Question: which of 9 crystals that contain titanium has a bulk modulus of 284.0 GPa, within 5.0 GPa? We calculate the bulk modulus with PET-MAD-S 1.6 in UPET, one candidate at a time. The table lists the formation energy of every candidate, taken from earlier calculations.

```
candidate    structure  formation energy (eV/atom)
Ti2V2Si3Ge        Pmm2                       -0.36
Ti2TaNbSi8          Cm                       -0.48
HfTi2CN2        I4/mmm                       -1.66
ZrHfTi2N4         P2/m                       -1.94
Ti2NbMoN4         P2/m                       -1.37
Ti4PdPt3Sn4      P-43m                       -0.85
Hf3TiN4           Cmmm                       -1.92
TiWC               R3m                       -0.51
HfTi4CN4          Imm2                       -1.81
```

Earlier results for crystals that contain titanium show that those with a higher formation energy mostly have a lower bulk modulus. That guides the choice here.

TiWC first. Its bulk modulus is 230.3 GPa. Below target. Next is Ti2NbMoN4, with a lower formation energy of -1.37 eV/atom. Result: 280.6 GPa. That settles it. This crystal is the one looked for.